A crystal with a prescribed band gap from among crystals that contain magnesium

Among 13 crystals that contain magnesium, I looked for one with a band gap of 1.10 eV within 0.10 eV, calculating the band gap with r2SCAN in GPAW for one candidate at a time. The formation energy of every candidate is known from earlier calculations and is given in the following table.

| candidate | formation energy (eV/atom) |
|---|---|
| Mg6Se5S (Cm) | -1.50 |
| Mg3As2 (P4_2/nmc) | -0.78 |
| Mg6TeSe3S2 (Pm) | -1.44 |
| Mg2AgGe (F-43m) | 0.08 |
| MgCdHgTe3 (Imm2) | -0.61 |
| Mg2HgSe2S (Cmc2_1) | -1.10 |
| Mg2Ge2N3Cl3 (R3) | -0.77 |
| Li4MgP2 (R-3m) | -0.66 |
| Mg3ZnBe2Cd2S8 (P2) | -1.22 |
| MgZnCd2Te4 (Cm) | -0.68 |
| MgZn3Se4 (P-4m2) | -1.00 |
| MgCuO2 (P2_1/m) | -1.73 |
| Mg2CdWTe6 (Imm2) | -0.18 |

For crystals that contain magnesium, previous results indicate that the band gap is mostly smaller when the formation energy is higher. This guided my selection.

My first calculation was for Mg2CdWTe6, giving 0.00 eV. The value falls short of the target. I therefore chose a candidate with a lower formation energy, namely Li4MgP2 (-0.66 eV/atom), and obtained 1.13 eV. The crystal thus meets the criterion, and the search was complete after two runs.